# Picking one of the crystals that contain tin to match a density of states near the Fermi level

Which of these 10 crystals that contain tin reaches a density of states near the Fermi level of 0.34 states/eV per atom, to within 0.01 states/eV per atom? Candidates were calculated one by one, rSCAN in VASP. Structures were not relaxed at this level but taken from a rev-vdW-DF2 relaxation.

For guidance, the known mean atomic mass of every candidate is listed below.

| candidate | structure | mean atomic mass (u) |
|---|---|---|
| Si4SnPbC4 | P3m1 | 48.63 |
| CdSnO2 | P4/nmm | 65.78 |
| ReSnSe4 | P2/m | 103.47 |
| MoSn2Se4S2 | P-3m1 | 79.26 |
| Si3GeSn2C4 | P3m1 | 44.23 |
| WSnSe4 | P2/m | 103.07 |
| Sn2TeSe2S | P3m1 | 92.50 |
| Sc2GeSnTe5 | R3m | 102.14 |
| MoSnSe4 | P2/m | 88.42 |
| MoSn2S6 | C2/m | 58.41 |

Among crystals that contain tin, a higher mean atomic mass has mostly gone with a higher density of states near the Fermi level in earlier results, so the search uses that.

MoSn2Se4S2 first: 0.21 states/eV per atom.

Since the value is too low, a higher mean atomic mass is needed. Sc2GeSnTe5, with 102.14 u, gives 0.20 states/eV per atom.

The rule of thumb fails for Sc2GeSnTe5: its result is further from the target, so mean atomic mass is not all that counts. Since the value is too low, a higher mean atomic mass is needed. ReSnSe4, with 103.47 u, gives 0.41 states/eV per atom.

Since the value is too high, a lower mean atomic mass is needed. WSnSe4, with 103.07 u, gives 0.34 states/eV per atom.

This crystal meets the target within the tolerance. Total: four runs.